We wish to determine the biaxial strain in the (001) plane that brings the band gap of PbSe (rock salt) to 0.335 eV, to within 0.008 eV. The calculations are made in FLEUR with PBE. The calculations can be carried out only at the following settings: -1.6, -0.8, 0, +0.8 and +1.6 %.

Our starting point is +1.6 %, which gives 0.500 eV. Since the first run sat at the edge of the available settings and its value was too high, the remaining settings all lie on one side. Of these, +0.8 % is tried next and gives 0.468 eV. If we draw a straight line through the last two runs, it meets the target at roughly -2.53 %. We therefore take the nearest available setting, -1.6 %, and obtain 0.331 eV. With this result the target is met within the tolerance. In total the search required three runs.